This section determines the biaxial strain in the (0001) plane at which the minimum optical phonon frequency of MoS2 (P6_3/mmc) reaches 26 cm⁻¹, within 1 cm⁻¹, using PET-MAD-S 1.6+D3(BJ) calculations in UPET. Calculations are available only at the settings -3, -2, -1 and 0 %.

Starting at 0 %, the calculation returns 37 cm⁻¹. The value from the first run, made at the end of the available range, is too high. The search accordingly moves to the settings that remain on one side, beginning with -2 %, which gives 29 cm⁻¹. Following a straight line through the two latest results leads to about -2.8 %. The nearest setting, -3 %, produces 26 cm⁻¹. The target of 26 cm⁻¹ is thereby met within the tolerance, and the search ends after three runs.